# A survey of crystals of three elements for a prescribed Fermi velocity

To find a crystal with a Fermi velocity of 2.573 ×10⁵ m/s, within 0.200 ×10⁵ m/s, among 9 crystals of three elements, the candidates are calculated successively with PBEsol+D3 in GPAW 26.7.0. Relaxation of the crystal structures was carried out in advance with PBEsol. Each candidate is listed below with its mean atomic mass, which does not need to be calculated.

```
candidate	structure	mean atomic mass (u)
SrMg2Pb	P4/mmm	85.86
SrMg2Tl	P4/mmm	85.15
InAgSe2	R-3m	95.16
CuAuSb2	P-3m1	126.01
CuAuO2	P-3m1	73.13
SrMg2In	P4/mmm	62.76
AgAuO2	P-3m1	84.21
GaCuO2	R3m	41.32
CuAuSn2	P-3m1	124.48
```

For crystals of three elements, earlier results suggest that a higher mean atomic mass usually accompanies a higher Fermi velocity, and the candidates are chosen with this in mind. The first candidate is CuAuO2, for which the Fermi velocity comes out as 2.186 ×10⁵ m/s. Being too low, this value points to a crystal with a higher mean atomic mass. AgAuO2, with 84.21 u, is calculated next and gives 2.693 ×10⁵ m/s. After two runs, AgAuO2 is found to meet the target, with 2.693 ×10⁵ m/s.